Calculations with G0W0@LDA in ABINIT are used to find which of 12 crystals of three elements has a band gap of 3.175 eV. Candidates are taken one by one, and a deviation of up to 0.100 eV is accepted. The structures come from an earlier relaxation with r2SCAN. The known mean atomic masses of the candidates are listed below.

```
candidate         structure  mean atomic mass (u)
TaFeSb         half-Heusler                   120
ScNbO4                 Cmmm                    34
CsGeI3     cubic perovskite                   117
Al2InAs3               P3m1                    66
GaInP2                P-4m2                    62
NbFeSb         half-Heusler                    90
SrSnO3     cubic perovskite                    51
BaTiO3                 P4mm                    47
CaSnO3     cubic perovskite                    41
HfTiO4                P-4m2                    48
CaTiO3     cubic perovskite                    27
GaAl3N4                P3m1                    26
```

Among crystals of three elements, a higher mean atomic mass mostly goes with a smaller band gap, according to earlier results. The search uses this as a guide.

BaTiO3 is calculated first. The result is 3.354 eV. The result is above the target. A crystal with a higher mean atomic mass is next, SrSnO3 at 51 u, and it gives 3.178 eV. This crystal is the one that was looked for, and the search ends after two runs.